13 crystals that contain bismuth. Looking for a band gap of 3.77 eV (within 0.20 eV). One calculation per candidate, HSEsol in the unnamed plane-wave code. Geometry came from an earlier relaxation with PBEsol, not with the method used here. Mean atomic mass is already known for every candidate. Listed below.

| candidate | mean atomic mass (u) |
|---|---|
| KBiF4 (Cmmm) | 54.0 |
| YAlBi2O6 (P4/mmm) | 63.0 |
| VBiSe4 (Cmcm) | 96.0 |
| AgBiF4 (Cmmm) | 65.5 |
| SrBiSbO6 (P312) | 57.2 |
| BiSbO4 (P-4m2) | 65.8 |
| ScAl2BiO6 (R3) | 40.4 |
| GaCu2BiSe4 (I-4) | 90.2 |
| GaBi (zinc blende) | 139.4 |
| BiPO4 (Cmmm) | 50.7 |
| LaAl2BiO6 (I-42m) | 49.8 |
| AlBiO3 (R3c) | 56.8 |
| In3BBiAs3 (Amm2) | 98.6 |

Among crystals that contain bismuth, earlier results link a higher mean atomic mass to a smaller band gap in most cases. The choice follows this.

First calculation, SrBiSbO6: 3.20 eV. Too low a result points to a lower mean atomic mass, and LaAl2BiO6, at 49.8 u, is calculated next, yielding 3.65 eV. LaAl2BiO6 meets the target with 3.65 eV. Done after two runs.